Problem: which of 11 crystals that contain carbon has an elastic constant C12 of 123.2 GPa, to within 8.0 GPa? We calculate the elastic constant C12 with rev-vdW-DF2 in VASP, one candidate at a time. Before starting, it helps to collect what earlier calculations tell us about the mean nearest-neighbour distance of each candidate:

| candidate | mean nearest-neighbour distance (Å) |
|---|---|
| TiSiC2 (P-6m2) | 1.92 |
| CO (P2_13) | 1.14 |
| HC (P-3m1) | 1.12 |
| GeSiC2 (P-6m2) | 1.83 |
| MgC2 (rutile) | 1.55 |
| AlBCO (P3m1) | 1.71 |
| SiPbC2 (P-6m2) | 2.01 |
| SiSnC2 (P-6m2) | 1.95 |
| ZrSiC2 (P-6m2) | 2.03 |
| GePbC2 (P-6m2) | 2.04 |
| Ta3AlC (Pm-3m) | 2.31 |

In earlier work on crystals that contain carbon, crystals with a larger mean nearest-neighbour distance mostly had a higher elastic constant C12. We rely on this trend, within crystals that contain carbon, to pick the next candidate. We start with GePbC2 and obtain 132.7 GPa. That is too high, so the next candidate has a smaller mean nearest-neighbour distance: SiPbC2, with 2.01 Å. It gives 170.2 GPa. For SiPbC2 the rule of thumb fails, since its result lies further from the target. Other factors besides the mean nearest-neighbour distance matter, and the search continues. Since the value was too high, GeSiC2 was calculated next, as its mean nearest-neighbour distance of 1.83 Å was smaller. The result was 156.0 GPa. Drawing a straight line through the last two results, we expect the target at a mean nearest-neighbour distance of roughly 1.41 Å. We take MgC2 (1.55 Å) and obtain 121.1 GPa. The search ends here, since this is the crystal we wanted.